Which crystal, of 10 films with (100) faces, reaches an ionisation energy of 7.022 eV, within 0.100 eV? Candidates are calculated singly with PBEsol in VASP 6.6.1.

Earlier calculations give the mean nearest-neighbour distance of each candidate:

<table>
<tr><th>candidate</th><th>crystal structure</th><th>film</th><th>mean nearest-neighbour distance (Å)</th></tr>
<tr><td>Al2Ga2P3Cl3(100)</td><td>C2</td><td>5.1 Å</td><td>2.351</td></tr>
<tr><td>HfO2(100)</td><td>–</td><td>12 Å, O at the surface</td><td>2.015</td></tr>
<tr><td>RbAuS(100)</td><td>Cmcm</td><td>13.2 Å</td><td>2.636</td></tr>
<tr><td>In5As4P(100)</td><td>I-4m2</td><td>6.4 Å</td><td>2.605</td></tr>
<tr><td>GaInTeS(100)</td><td>Pmn2_1</td><td>4.1 Å</td><td>2.568</td></tr>
<tr><td>CdSeO4(100)</td><td>Pmn2_1</td><td>13.1 Å</td><td>1.759</td></tr>
<tr><td>MgCdF4(100)</td><td>Cmmm</td><td>3.5 Å</td><td>2.077</td></tr>
<tr><td>Al2InSb3(100)</td><td>Imm2</td><td>8.9 Å</td><td>2.688</td></tr>
<tr><td>GaAlSb2(100)</td><td>P-4m2</td><td>15.2 Å</td><td>2.648</td></tr>
<tr><td>Pb4Te3S(100)</td><td>C2/m</td><td>21.8 Å</td><td>2.984</td></tr>
</table>

Among films with (100) faces, a larger mean nearest-neighbour distance has mostly gone with a lower ionisation energy in earlier results. The choice follows this trend.

The search starts with GaAlSb2(100), which gives 4.658 eV. Below the target. HfO2(100) has a smaller mean nearest-neighbour distance, 2.015 Å, and gives 7.697 eV. A straight line through the last two results puts the target at a mean nearest-neighbour distance of about 2.156 Å. MgCdF4(100) comes nearest among those left, at 2.077 Å, and gives 6.974 eV. That matches 7.022 eV within the tolerance. The search stops after three runs.